**Searching crystals of three elements for a given Debye temperature**

Which of 16 crystals of three elements has a Debye temperature of 427.02 K, within 20.00 K? The Debye temperature is calculated with PET-OMat-S in UPET 0.3.1, one candidate at a time.

Earlier calculations give the mean nearest-neighbour distance of each candidate:

```
candidate                  mean nearest-neighbour distance (Å)
Ca3Mg3N4 (P2/m)                                           2.14
TiNb2Mo3 (P4/mmm)                                         2.78
Zn3Te2S (P3m1)                                            2.52
Al2SbAs (C222)                                            2.54
SiGe3C (R3m)                                              2.18
TiZnNi2 (Pmmm)                                            2.56
GaAgTe2 (P-4m2)                                           2.73
Al2TeSe2 (P1)                                             2.44
Li2CuSn (F-43m)                                           2.73
TaMoN (R3m)                                               2.16
ZnGa4Ni (C2/m)                                            2.47
TiTaSi4 (F222)                                            2.55
CoNiAs2 (Pmma)                                            2.41
TiSiO4 (I-4m2)                                            1.81
CoPtSi2 (Pm)                                              2.33
SrTiO3 (cubic perovskite)                                 2.13
```

Earlier results for crystals of three elements show that those with a larger mean nearest-neighbour distance mostly have a lower Debye temperature. This guides the choice of candidate.

1. For Ca3Mg3N4, the first candidate, the Debye temperature comes out as 523.95 K.
2. The result exceeds the target, so a crystal with a larger mean nearest-neighbour distance follows. CoPtSi2, with 2.33 Å, gives 413.14 K.

This is the crystal that was looked for, so the search ends.